You want to know what biaxial strain in the (100) plane brings the volume per atom of Cu5AgSn2 (Pm) to 15.560 Å³, give or take 0.020 Å³. I find out with MACE-MPA-0 in MACE. The available runs cover 0, +1, +2 and +3 %, with nothing in between.

At +1 %, the first run comes out at 15.416 Å³. So far the value comes out too low. I choose +2 % next because stretching a crystal usually gives it more volume, and it gives 15.566 Å³. It falls within the tolerance, which ends the search after two runs. Interpolating between the results, I estimate exactly 15.560 Å³ at about +1.96 %.